Task: find the share of Mg replaced by Cd at which the refractive index of MgCN2 (R-3m) reaches 2.13, within 0.02. Calculations with PBEsol in VASP answer this. Runs are possible only at 0, 33.3, 66.7 and 100 %.

A first calculation at 0 % returns 1.84. Already at an end of the range, the first run gave a value that is too low. That leaves settings on one side only. Next is 33.3 %, which gives 1.96. From the last two runs, a linear estimate gives roughly 80 %. 66.7 % is the nearest setting on offer, and it yields 2.06. A straight line through the last two runs reaches the target near 90 %. The nearest available setting is 100 %, which gives 2.14. Here the search ends, since the result is within the tolerance.

Every run mentioned so far is collected in the following table, first to last.

| share replaced (%) | long-wavelength refractive index |
|---|---|
| 0 | 1.84 |
| 33.3 | 1.96 |
| 66.7 | 2.06 |
| 100 | 2.14 |